Using VASP at the PBEsol level, we search for the strain along [0001] under uniaxial stress that brings the volume per atom of La3AgSiS7 (P6_3) to 21.975 Å³ within 0.008 Å³. The accessible settings are limited to -2.25, -1.5, -0.75 and 0 %.

Initially, at -2.25 %, the value is 21.925 Å³. The value so far is too low. Since stretching a crystal usually gives it more volume, the next run uses -0.75 % and gives 22.038 Å³. Following a straight line through the latest pair of runs points to roughly -1.59 %. The calculation at -1.5 % returns 21.979 Å³. Since this matches the target of 21.975 Å³ within the tolerance, no further runs are needed.